The aim is to find the pressure at which the lattice parameter a of BaAl4 (I4/mmm) reaches 4.506 Å within 0.005 Å. Each run uses PBE+D3(BJ) in CP2K 2026.2. Only the settings 0, 1, 2 and 4 GPa are available for calculation.

Run 1 is at 2 GPa and gives 4.451 Å. The last result was too low. The relevant physical fact is that pressure usually shortens the lattice parameters. Accordingly, 0 GPa was chosen next. This run gave 4.508 Å. At 0 GPa, the result of 4.508 Å meets the target. This required two runs. Exactly 4.506 Å corresponds to about 0.07 GPa when interpolated between the runs.